This page tracks a search: what biaxial strain in the (100) plane brings the mean nearest-neighbour distance of HfV3Si4 (Pmm2) to 2.544 Å, to within 0.001 Å? The calculations use PBE in the unnamed plane-wave code. The workflow accepts only -2, -1, 0, +1 and +2 % as settings, so the answer has to come from this list.

Our first run uses 0 % and returns 2.554 Å. So far the result is too high. We know that stretching a crystal usually moves its atoms apart, so the next run uses -2 % and gives 2.539 Å. The linear estimate from the last two runs points to about -1.3 %, so we run the nearest setting, -1 %, and get 2.546 Å. We find no setting that hits 2.544 Å. The results for -2 % and -1 % sit on either side of it, both outside the tolerance. Of the two, -1 % is closer, with 2.546 Å. A straight line through both results crosses 2.544 Å near -1.3 %.